Screening of crystals of space group P2/m that contain tellurium for a target minimum direct gap

Which of 9 crystals of space group P2/m that contain tellurium has a minimum direct gap of 0.153 eV, to within 0.030 eV, is determined by calculating one candidate after another with PBE+D3(BJ) in VASP.

The following table lists the formation energy of the candidates as determined in earlier calculations.

```
candidate  formation energy (eV/atom)
Ga2Te2ICl                       −0.63
ScSbTeSe2                       −0.83
BiSbTe3                         −0.17
Bi4Te3Se3                       −0.31
Ga4TeSe2S                       −0.51
Sb2TeSeS                        −0.20
Ga4TeSe3                        −0.48
WMoTeSe3                        −0.49
BiSbTeSe2                       −0.25
```

In earlier results for crystals of space group P2/m that contain tellurium, the formation energy and the minimum direct gap mostly change in opposite directions. This relation, limited to crystals of space group P2/m that contain tellurium, served as a guide in the search. A first calculation is performed for Ga4TeSe3 and yields a minimum direct gap of 0.554 eV. With the result above the target, Bi4Te3Se3 is selected next for its higher formation energy of −0.31 eV/atom. This yields 0.170 eV. As this value lies within the tolerance of the target, the search among the crystals was concluded with this candidate.